**Which of the crystals of space group Amm2 has the effective electron mass we want**

Out of 9 crystals of space group Amm2, we look for one with an effective electron mass of 0.614 mₑ, within 0.020 mₑ, and compute the effective electron mass one candidate at a time with WC in SIESTA.

Earlier calculations tell us the band gap of all the candidates. Let us write them down.

| candidate | band gap (eV) |
|---|---|
| BaZr2SnO6 | 3.12 |
| Ba2ZrTiO6 | 2.20 |
| CaZn3O4 | 1.32 |
| BaSrTi2O6 | 1.78 |
| Zn3CdO4 | 0.40 |
| BaSrZr2O6 | 3.13 |
| VTlF8 | 1.50 |
| BaZr2PbO6 | 3.33 |
| KMg2Zn2AsO3 | 0.65 |

Earlier results for crystals of space group Amm2 show that those with a larger band gap mostly have a larger effective electron mass. We use that to pick which candidate to try.

We try Ba2ZrTiO6 first and find 0.569 mₑ.

That is too low, so we pick a crystal with a larger band gap: BaSrZr2O6, at 3.13 eV, which gives 0.477 mₑ.

For BaSrZr2O6, the value drifts away from the target, which tells us band gap is not the only thing that counts. We carry on with the search. Since we're below the target, we try BaZr2PbO6, with its larger band gap of 3.33 eV. It gives 0.609 mₑ.

This crystal meets 0.614 mₑ, and we need to look no further.